Given 13 crystals that contain rubidium, we look for one whose density equals 5.40 g/cm³ within 0.09 g/cm³, calculating candidates one by one with PBEsol in the unnamed code. Each candidate's mean atomic mass, known in advance, is given below.

```
candidate,structure,mean atomic mass (u)
CsRb3F4,Pm-3m,58
RbAlCuN2,P-4m2,41
RbMgF3,cubic perovskite,33
Rb2Ag8Te3Se3,Pmm2,103
Cs3RbH4,Pm-3m,61
CsRbTi4P2C2,I4mm,50
RbZr2FeO6,Amm2,42
RbH,rock salt,43
Rb2PbO2,P2_12_12_1,82
CsRbO2,Imm2,63
CsRb5O6,Imm2,55
RbScSeO,Pmm2,56
Rb4NbGaF12,P-3m1,41
```

In earlier results for crystals that contain rubidium, crystals with a higher mean atomic mass mostly have a higher density. This rule, which applies to crystals that contain rubidium, directs the search.

We begin with Rb4NbGaF12 and obtain 3.83 g/cm³.

This is too low, so a crystal with a higher mean atomic mass is tried next: Rb2PbO2, whose mean atomic mass is 82 u. It gives 5.55 g/cm³.

This result is too high. A crystal with a lower mean atomic mass is tried next. That is CsRbO2, with a mean atomic mass of 63 u. It gives 4.42 g/cm³.

The search for a crystal with 5.40 g/cm³ ends without a match. The rule and the results so far place the required mean atomic mass between 63 u and 82 u. No untried candidate has mean atomic mass in this range. The closest of the computed values was that of Rb2PbO2, namely 5.55 g/cm³.